Goal: find, among 16 crystals that contain tin, a crystal whose mean nearest-neighbour distance is within 0.03 Å of 2.29 Å. The mean nearest-neighbour distance of each candidate is calculated separately with MACE-MPA-0+D3(BJ) in MACE 0.3.16.

Already available is the mean atomic mass of every candidate, as shown below.

```
candidate,mean atomic mass (u)
SiGeSn2O8 (C2),38.8
SnSiO4 (Imm2),35.1
Si2GeSnO8 (Pmmm),31.3
BaSrTiSnO6 (I-4),48.8
HfSn3Se3S5 (Pm),77.7
ScSn2BiO6 (Imm2),58.7
Si2GeSn3N8 (Imm2),42.6
ZnCd2SnO4 (Pm),59.1
CaCdSn2O6 (R3),48.6
HfTiSn2O8 (Imm2),49.3
Mg4ZrSnO8 (P2/m),31.1
Si3Ge6SnPb2 (P31m),87.8
SnSiO4 (I4_1md),35.1
SnF4 (I4/mmm),38.9
ZnSn5O6 (Cm),62.9
Y2TiSnO6 (R32),44.0
```

The search draws on a trend seen earlier for crystals that contain tin: a higher mean atomic mass mostly comes with a larger mean nearest-neighbour distance.

We start with Si2GeSn3N8: 1.94 Å.

Below target, so the search moves to ZnSn5O6, with a higher mean atomic mass (62.9 u), and obtains 2.14 Å.

The last two results, on a straight line, place the target near a mean atomic mass of 78.1 u. We take HfSn3Se3S5, the closest of the rest at 77.7 u, and obtain 2.60 Å.

Based on the results so far and the search rule, the wanted crystal should have a mean atomic mass between 62.9 u and 77.7 u. None of the untried candidates lies in this range. The closest result was that of ZnSn5O6, at 2.14 Å.